The minimum direct gap of Al2GaInS6 (R3) as we varied the biaxial strain in the (11-20) plane

We used GPAW 26.7.0 with HSE06@PBE to work out which biaxial strain in the (11-20) plane gave Al2GaInS6 (R3) a minimum direct gap of 2.4 eV, allowing 0.1 eV either way. All the crystal structures had been relaxed beforehand with LDA, and those were the structures the calculations used. Only the settings 0, +1.2, +2.4 and +3.6 % are admissible for the calculations.

We started at 0 % and got 3.0 eV. That first run, at the outermost setting, gave a value that was too high. Nothing lay past it, so we went the other way to +1.2 %, and the result was 2.8 eV. A straight line through the last two runs reached the target at about +3.6 %. The nearest setting available was +3.6 %, and it gave 2.4 eV. This was close enough to 2.4 eV, so no further runs were needed.

All of the runs from above are collected in the table below, first to last.

| strain (%) | minimum direct gap (eV) |
|---|---|
| 0 | 3.0 |
| 1.2 | 2.8 |
| 3.6 | 2.4 |